Among 11 crystals of space group P3m1, we seek one with a maximum zone-centre phonon frequency without LO shift of 1346.6 cm⁻¹ (within 40.0 cm⁻¹). Candidates are calculated singly, with MACE-MPA-0+D3(BJ) in MACE, until one meets this. As a guide, the table below shows the mean atomic mass of each candidate, known beforehand.

```
candidate	mean atomic mass (u)
Hf3PtSe5S3	101.8
TiSnS4	49.1
ZrPtS4	69.1
Si3CO8	18.7
Mg2Cd4SeS5	61.5
Si3SnO8	27.6
In8Te3Se3S2	100.1
Cd4Pb2SeS5	91.9
Ga7InSe8	77.2
MgZnSe2	61.9
AlAgTe2	97.5
```

Within crystals of space group P3m1, earlier calculations suggest that a higher mean atomic mass usually comes with a lower maximum zone-centre phonon frequency without LO shift. That tendency guides which candidate is tried next.

For the first candidate, In8Te3Se3S2, the maximum zone-centre phonon frequency without LO shift comes out at 267.0 cm⁻¹. The result is below the target. We therefore move to a lower mean atomic mass and take Si3CO8 (18.7 u), which gives 1343.2 cm⁻¹. This crystal is therefore the one we were looking for, and no further candidates need checking.